## Finding the biaxial strain in the (10-10) plane that gives PtTe2 (CdI2 type) a chosen strain normal to the plane

At which biaxial strain in the (10-10) plane does the strain normal to the plane of PtTe2 (CdI2 type) reach 0.7 %, within 0.1 %? This is answered by calculations with PBE+D3(BJ) in VASP. Calculations are available only at the following settings: -2, -1, +1 and +2 %.

We begin at +2 %, which yields -1.4 %. Because a crystal that is stretched in a plane usually gets thinner across it, a result that is too low tells us which side to search next. The protocol takes -1 % and obtains 0.7 %. With this the target of 0.7 % is met within the tolerance, and the search is complete.